The task: find one of 12 crystals with the cubic perovskite structure whose lattice parameter a is 5.3208 Å, within 0.0700 Å. We calculate candidates one by one with optB88-vdW in SIESTA.

The mean atomic mass needs no new calculation. The table shows it for each candidate.

| candidate | mean atomic mass (u) |
|---|---|
| CaTaO3 | 53.80 |
| CaSnO3 | 41.36 |
| BaTiO3 | 46.64 |
| SrTiO3 | 36.70 |
| KHgCl3 | 69.21 |
| RbHgBr3 | 105.15 |
| LaAlO3 | 42.78 |
| KPbCl3 | 70.53 |
| SrTaO3 | 63.31 |
| BaLiF3 | 40.25 |
| GaBiO3 | 65.34 |
| YAlO3 | 32.78 |

Earlier data on crystals with the cubic perovskite structure show a trend. Those with a higher mean atomic mass mostly also have a larger lattice parameter a. We let this trend guide the search.

1. The first candidate is CaSnO3. Its lattice parameter a comes out as 4.0795 Å.
2. The value falls short. We choose KPbCl3, whose mean atomic mass of 70.53 u is higher. The calculation yields 5.6709 Å.
3. A straight line through the last two results puts the target at a mean atomic mass of about 64.11 u. SrTaO3 comes nearest among those left, with 63.31 u. It gives 4.0506 Å.
4. We draw a straight line through the last two points. It predicts the target near a mean atomic mass of 68.97 u. The closest remaining candidate is KHgCl3 (69.21 u). Its result is 5.3258 Å.

This is the crystal we are looking for, so the search ends.